Which of 10 crystals that contain bromine has a maximum zone-centre phonon frequency without LO shift of 193 cm⁻¹, within 8 cm⁻¹? We calculate the maximum zone-centre phonon frequency without LO shift for one candidate at a time, with PBE in GPAW.

The table below gives the mean atomic mass of each candidate, which is known in advance.

```
candidate	structure	mean atomic mass (u)
K2BrCl	R-3m	48
Na4Br3Cl	Pm-3m	46
KAgPdBr4	Pmmm	82
Cs2BrCl	P4mm	95
KAuBr2	P-3m1	99
Li4BrCl3	Cmmm	27
Ag2SeBr6	Fm-3m	86
SrMgBr4	R-3m	72
KAgBr2	P-3m1	77
Mg2AsBr	R3m	51
```

Among crystals that contain bromine, a higher mean atomic mass mostly goes with a lower maximum zone-centre phonon frequency without LO shift, according to earlier results. The search uses this to pick the next candidate.

The search begins with Li4BrCl3. The calculation gives 396 cm⁻¹. That is too high. So the next crystal should have a higher mean atomic mass. We pick KAgPdBr4, with 82 u. It gives 248 cm⁻¹. To bring the value down, we need a higher mean atomic mass. Cs2BrCl has 95 u and gives 135 cm⁻¹. A straight line through the last two results puts the target at a mean atomic mass of about 88 u. Of the crystals left, Ag2SeBr6 comes closest, at 86 u. It gives 219 cm⁻¹. The search has not found the crystal it was after. Its mean atomic mass should be between 86 u and 95 u, judging by the results so far and by the rule that steered the search. None of the candidates not yet tried lies there. The nearest result was for Ag2SeBr6, at 219 cm⁻¹.